**Search over strain along the line at right angles to a shortest lattice vector under uniaxial stress for a target film height of LuNbS6 (single layer)**

The question addressed is at which strain along the line at right angles to a shortest lattice vector under uniaxial stress the film height of LuNbS6 (single layer) reaches 6.149 Å, within 0.004 Å. This is answered by PBEsol calculations in VASP. Only the settings -1.5, 0, +1.5 and +3 % are available for the runs.

A first run was made at +3 %, giving 6.062 Å. As the value from the first run, made at the edge of the available settings, was too low, only settings on one side are left to be considered. The run with 0 % gives 6.123 Å. A straight line through the last two runs reaches the target at about -1.3 %. The nearest available setting, -1.5 %, was run next and gave 6.152 Å. As the target is reached within the tolerance, the search is stopped. Three runs were made in all.